For Ge3Sn (P-4m2), the aim is a mean nearest-neighbour distance of 2.5524 Å, within 0.0006 Å. The strain along [110] under uniaxial stress is varied, and each setting is calculated with PBEsol in SIESTA 5.4.2. Runs can be carried out at -1, 0, +1 and +2 %, and at no other setting.

The first setting tried is 0 %. It gives 2.5484 Å. Because stretching a crystal usually moves its atoms apart, the search can respond to a value that is too low in a definite way. It continues with +2 %. That run gives 2.5566 Å.

A linear estimate from the last two results points to about +1.0 %. The closest setting that can be used is +1 %. It yields 2.5523 Å. This lies within the tolerance of the target, and the search ends.